### Searching crystals that contain zinc for a target minimum direct gap

The task is to find, among 11 crystals that contain zinc, one with a minimum direct gap of 1.5 eV within 0.1 eV. Candidates are calculated one after another using RPBE in SIESTA. Earlier calculations have already provided the volume per atom for all the candidates, which are listed here.

| candidate | volume per atom (Å³) |
|---|---|
| Mg3ZnO4 (Cmmm) | 10.2 |
| Zn2CdHgSe4 (P3m1) | 28.5 |
| MgZnO2 (P3m1) | 12.8 |
| ZnHgSeS (R3m) | 25.9 |
| VZn4AlO8 (P2/m) | 10.8 |
| Sc4ZnCdO8 (F-43m) | 13.2 |
| MgHfZn3O6 (R3m) | 12.6 |
| ZnBe2Cd3Se5S (P3m1) | 24.8 |
| Zn2Cd2SeS3 (Pm) | 24.6 |
| CdZnS2 (P-4m2) | 24.2 |
| Zn2Hg2SeS3 (Pm) | 24.9 |

In earlier results for crystals that contain zinc, crystals with a larger volume per atom have usually had a smaller minimum direct gap. The search makes use of this trend.

First, Sc4ZnCdO8 is calculated, giving a minimum direct gap of 3.0 eV.

The value lies above the target, and the next choice is therefore Zn2Cd2SeS3, with a larger volume per atom of 24.6 Å³. Its result is 1.1 eV.

A straight line through the last two results puts the target at a volume per atom of about 22.2 Å³. Of the remaining candidates, CdZnS2 comes nearest (24.2 Å³), and it gives 1.5 eV.

The search ends with CdZnS2, whose value of 1.5 eV is within the tolerance.